At which biaxial strain in the (11-20) plane does the density of Nb2AlC (P6_3/mmc) come to 6.60 g/cm³, within 0.02 g/cm³? Calculations with PBEsol in VASP give the answer. Results can be looked up for the settings -2, -1, 0, +1 and +2 %, but not for any intermediate setting.

The first run, at 0 %, gives 6.52 g/cm³. The value so far is too low. Since stretching a crystal usually lowers its density, the next run moves to −2 %, which gives 6.69 g/cm³. From a linear estimate based on the last two runs, the target should lie at about −0.9 %. Running at −1 %, the closest available setting, gives 6.61 g/cm³. With this result the target of 6.60 g/cm³ is met, and the search ends.